Which of these 10 crystals that contain gallium reaches a maximum zone-centre phonon frequency without LO shift of 386 cm⁻¹ within 6 cm⁻¹? Running them in turn with SG4 in VASP. Earlier calculations give the mean nearest-neighbour distance of each candidate. They are listed below.

```
candidate   structure  mean nearest-neighbour distance (Å)
GaHgSbTe          R3m                               2.6733
GaHgSbSe          R3m                               2.5538
Ga3CuP2Se2      P-4m2                               2.3579
Ga2In5As7         R3m                               2.5525
Ga2In5Sb7         R3m                               2.7453
Sc2AlGa        P4/mmm                               2.8882
Ga3InAs4        P-43m                               2.4792
Ga3CuP2S2       P-4m2                               2.3072
Ga3CuP2Te2      P-4m2                               2.4289
GaAgHg2Te4      I-42m                               2.6966
```

Earlier results on crystals that contain gallium: as the mean nearest-neighbour distance rises, the maximum zone-centre phonon frequency without LO shift mostly falls. A larger mean nearest-neighbour distance usually means a lower maximum zone-centre phonon frequency without LO shift. This guides which candidate to try. Run 1 is Ga3CuP2Se2. Its maximum zone-centre phonon frequency without LO shift comes out at 365 cm⁻¹. Too low a result points to a smaller mean nearest-neighbour distance, and Ga3CuP2S2, at 2.3072 Å, is calculated next, yielding 384 cm⁻¹. Result for Ga3CuP2S2 is 384 cm⁻¹, close enough to 386 cm⁻¹. Search ends after two runs.